Screening crystals of three elements for a target band gap

The question is which of 13 crystals of three elements has a band gap of 4.4 eV, to within 0.1 eV. The band gap is calculated for one candidate at a time with WC in ABINIT. The crystal structures had been relaxed beforehand with PBEsol. Below, for each candidate, is its mean atomic mass, which is known beforehand.

| candidate | structure | mean atomic mass (u) |
|---|---|---|
| Ga3AlN4 | P3m1 | 36.5 |
| Li8PbO6 | R-3 | 23.9 |
| CsSrI3 | Cm | 120.2 |
| ScHO2 | Pmn2_1 | 19.5 |
| HfNbC2 | P4/mmm | 73.9 |
| Li3SbTe4 | Pm-3m | 81.6 |
| CdPbTe2 | Cm | 143.7 |
| La2CuO4 | I4/mmm | 57.9 |
| SrTiO3 | I4/mcm | 36.7 |
| Al2AsP | F-43m | 40.0 |
| AlBP2 | P-4m2 | 24.9 |
| Ge2TeS | Cm | 76.2 |
| Be4TeO7 | F-43m | 23.0 |

As a guide: in earlier results for crystals of three elements, a higher mean atomic mass usually came with a smaller band gap. First up is CdPbTe2, which gives 0.0 eV. Too low. Moving to a lower mean atomic mass, we try AlBP2 (24.9 u), which gives 0.5 eV. Below target, hence a candidate with a lower mean atomic mass: ScHO2, with 19.5 u, giving 4.5 eV. That is the one. Three runs in all.